Calculations with PBEsol in the unnamed code were run to find the pressure that brought the change in volume per atom of Co4B3 (C2/c) to −0.921 % within 0.100 %. The available runs covered 2.5, 5, 7.5 and 10 GPa, and nothing in between or beyond.

At 7.5 GPa, the initial run yielded −2.464 %. The result fell short of the target, and a single run did not show which way to go. A second run at 10 GPa gave −3.205 %. A straight-line estimate through the last two results gave roughly 2.3 GPa. Rounded to the nearest available setting, 2.5 GPa, this yielded −0.868 %. This satisfied the target value, −0.921 %, within the tolerance. The search was stopped after three runs.